# Searching crystals that contain silicon for a chosen Debye temperature

The task is to pick from 9 crystals that contain silicon the one whose Debye temperature is 537 K, to within 20 K. Each candidate in turn is calculated with SevenNet-l3i5, using SevenNet. The mean nearest-neighbour distance of every candidate is known from earlier calculations. The table lists them.

```
candidate          mean nearest-neighbour distance (Å)
CoPdPt2Si4 (Pm)                                   2.37
TiCoIrSi2 (Cmme)                                  2.38
ZrSi (Cmcm)                                       2.62
Si3Ge3Sn2 (P3m1)                                  2.49
Mg2Si2GeO8 (C2/m)                                 1.72
Mg14SiAs (Amm2)                                   2.97
ScTaSi2O8 (I-4m2)                                 1.71
Hf2SiSnO8 (P-1)                                   1.92
Si2Ge3Sn (Imm2)                                   2.46
```

In crystals that contain silicon, a larger mean nearest-neighbour distance tends to come with a lower Debye temperature. Earlier results show this, and it steers the next pick.

The first calculation, for Si3Ge3Sn2, gives a Debye temperature of 270 K. Since the value is too low, the next candidate has a smaller mean nearest-neighbour distance. That is Mg2Si2GeO8, with 1.72 Å. Its result is 656 K. A linear estimate from the last two points gives a mean nearest-neighbour distance of about 1.96 Å. Of those left, Hf2SiSnO8 comes nearest, with 1.92 Å. It gives 541 K. The search succeeds with Hf2SiSnO8, at 541 K, after three runs.